The band gap of AlAgO2 (R-3m) was to be brought to 1.590 eV, within 0.010 eV, by choice of the biaxial strain in the (10-10) plane. The runs used r2SCAN in the unnamed code. The set of settings was fixed in advance at 0, +0.8, +1.6 and +2.4 %, so runs could be made at these values only.

The first run, at 0 %, gave 1.861 eV. After the first run at an extreme setting gave a value that was too high, the search was limited to settings on one side. The result for +0.8 % was 1.768 eV. A straight line through the last two runs reached the target at about +2.33 %. The nearest setting available, +2.4 %, gave 1.590 eV. That met the target of 1.590 eV within the tolerance, so the search stopped.